The aim is to find, among 14 crystals that contain nitrogen, a crystal with a Young's modulus of 443.2 GPa, to within 10.0 GPa. Each candidate is calculated in turn with PET-OMat-S in UPET. The table below lists the volume per atom of every candidate, taken from earlier calculations.

| candidate | structure | volume per atom (Å³) |
|---|---|---|
| ZrNbN2 | C2/m | 11.6 |
| Zn6WTeN8 | Pm | 12.8 |
| CrW4MoN6 | P1 | 10.0 |
| Si5PbN8 | Pm | 11.6 |
| TiN | WC type | 9.9 |
| Ti3CN2 | Cmcm | 9.8 |
| ZrMo2CN2 | I4/mmm | 11.0 |
| Zr3TaN4 | R-3m | 11.8 |
| Fe14CoNiN4 | I4/mmm | 10.9 |
| Zr5C2N3 | P-6m2 | 12.9 |
| YSc2InN4 | Pmmm | 12.8 |
| Al3GaIn2N6 | P3m1 | 12.5 |
| Ta4Cr3RuN4 | I4mm | 11.5 |
| NbMo5N6 | P-3m1 | 10.2 |

Earlier results for crystals that contain nitrogen show that those with a larger volume per atom mostly have a lower Young's modulus. I use this to guide the choice.

My first run is for ZrNbN2. The Young's modulus is 270.9 GPa. Too low. I pick TiN, with a smaller volume per atom of 9.9 Å³, and get 424.3 GPa. The result is below the target. Next is Ti3CN2, whose volume per atom is smaller at 9.8 Å³. It gives 437.3 GPa. This crystal meets the target, which ends the search after three runs.